### Target lattice parameter c for BaMnSb2 (I4/mmm): search over the pressure

We search for the pressure that brings the lattice parameter c of BaMnSb2 (I4/mmm) to 24.23 Å ± 0.08 Å. All runs use r2SCAN in VASP 6.6.1. Calculations can be done at 0, 2, 4 and 8 GPa only.

A first calculation at 8 GPa yields 23.12 Å. The current result is too low. It is known that pressure usually shortens the lattice parameters. This points to 2 GPa, which gives 24.27 Å. This lies within the tolerance. The search stops here, after two runs. The exact target of 24.23 Å lies at about 2.21 GPa, by interpolation between runs.